Task: among 15 crystals of three elements, find one with a minimum direct gap of 1.368 eV, within 0.100 eV. Each candidate is calculated separately with LAK in VASP 6.6.1. Structures were not relaxed with the method used here but earlier, with PBE.

The following table gives the mean atomic mass, which is known in advance for all candidates:

```
candidate,mean atomic mass (u)
ZrSi2N4 (I-42d),29.06
Cd3Te2S (I-4m2),104.08
HfSiC2 (P6_3mc),57.65
CdSnO3 (R32),55.82
Ti2N2O (Cmc2_1),27.95
K4I3Cl (Pm-3m),71.57
SiGeO4 (Pmma),27.45
SiSn3O8 (Cmmm),42.68
Mg3ZnO4 (Pm-3m),25.29
Ag2PbO2 (C2/c),90.99
Ga2InP3 (Imm2),57.86
Si3Pb2C5 (C2),55.87
LuAlN2 (I4_1/amd),57.49
Ge2SeS (R-3m),64.07
Al5InN6 (R32),27.81
```

In earlier results for crystals of three elements, crystals with a higher mean atomic mass mostly show a smaller minimum direct gap. That is the rule used here to select candidates. Starting with Ti2N2O, the result is 2.582 eV. The result is too high, so the search moves to a higher mean atomic mass. For CdSnO3, with 55.82 u, the value is 1.353 eV. That is within the tolerance, so this crystal is the answer, found after two runs.